Crystals that contain aluminium screened for a wanted volume per atom

We searched 10 crystals that contain aluminium for one with a volume per atom of 14.6 Å³, within 0.2 Å³. Each candidate was calculated in turn with PBE in the unnamed plane-wave code. The known mean atomic mass of every candidate is listed below.

```
candidate             mean atomic mass (u)
GaAlN2 (P3m1)                           31
Ti2AlNi2P (R3m)                         45
Al2CoNi (P4/mmm)                        43
Ca2TaAlO6 (P4/mmm)                      38
NbAl10W (P312)                          46
TaAlPb2O6 (Amm2)                        72
AlGaBi2O6 (R3)                          61
AlGaCo2Cu2As2 (P2_1)                    61
AlGaIn2Sb4 (P3m1)                      102
Al2GaPd2Pt (Cmmm)                       89
```

For crystals that contain aluminium, earlier results show that the volume per atom is mostly larger where the mean atomic mass is higher. The search made use of this.

We began with Ca2TaAlO6, which gives 11.8 Å³. To raise the result, we chose NbAl10W, whose mean atomic mass is higher (46 u). This gives 15.9 Å³. The linear estimate for the mean atomic mass is 43 u. Among those left, Al2CoNi is closest, at 43 u. Its value is 11.9 Å³. The result falls short of the target. Ti2AlNi2P, with its higher mean atomic mass of 45 u, gives 14.7 Å³. Its value matches 14.6 Å³ within the tolerance, so this crystal is the one we looked for.